The volume per atom of Cd2TeSe (Cm) is to be brought to 30.63 Å³, within 0.03 Å³, by choosing the strain along [010] under uniaxial stress. Bond-order calculations in LAMMPS 22 Jul 2025 are used. Calculations are available only at -3, -1.5, 0, +1.5 and +3 %.

A first calculation at -1.5 % yields 30.45 Å³. The result so far was too low. Since stretching a crystal usually gives it more volume, the next run used +1.5 %. It gave 30.78 Å³.

The last two runs define a straight line. It meets the target at about +0.1 %. The next run is at 0 %, the nearest setting. The result is 30.62 Å³. This is within the tolerance, and the search ended.

A full list of the runs follows. The table keeps the order in which they were made.

```
strain (%)  volume per atom (Å³)
-1.5                       30.45
1.5                        30.78
0                          30.62
```